**Which of the films that contain tellurium has the ionisation energy I need**

This page records a search among 15 films that contain tellurium for an ionisation energy of 5.954 eV (tolerance 0.050 eV). Calculations were done one by one with r2SCAN in VASP. The table below gives the mean nearest-neighbour distance of each candidate, taken from earlier calculations.

| candidate | crystal structure | film | mean nearest-neighbour distance (Å) |
|---|---|---|---|
| GaCuTe2(110) | I-42d | 8.5 Å | 2.55 |
| YbTe(001) | rock salt | 15.6 Å | 3.11 |
| Mg4HgTe5(100) | I-4 | 10.2 Å | 2.75 |
| Mg5Te3Se2(100) | C2/m | 9.2 Å | 2.71 |
| CdAg2SiTe4(100) | I-42m | 9.4 Å | 2.61 |
| SnPb4Te5(11-20) | R-3m | 4.5 Å | 3.02 |
| HgTe(110) | zinc blende | 6.9 Å | 2.80 |
| Sc2GeTe4(100) | I-4m2 | 8.7 Å | 2.80 |
| Ge2BiSbTe5(010) | Cm | 12.1 Å | 2.79 |
| Pb3TeSe2(010) | C2/c | 13.2 Å | 2.93 |
| MgTe(10-10) | wurtzite | 15.8 Å | 2.75 |
| BaTeO3(001) | P2_1/m | 13.5 Å | 2.05 |
| RbInTe2(101) | I4/mcm | 5.6 Å | 3.05 |
| Cd4TeSeS2(010) | Cm | 6.4 Å | 2.56 |
| Cd2HgTe2S(010) | Imm2 | 6.7 Å | 2.66 |

In earlier results for films that contain tellurium, the ionisation energy is mostly lower when the mean nearest-neighbour distance is larger. This trend guides the choice.

I began with Pb3TeSe2(010) and got 4.872 eV. To bring the value up I chose Cd4TeSeS2(010), with a smaller mean nearest-neighbour distance (2.56 Å). It gives 5.956 eV. That is close enough to 5.954 eV, so the search ends with this crystal.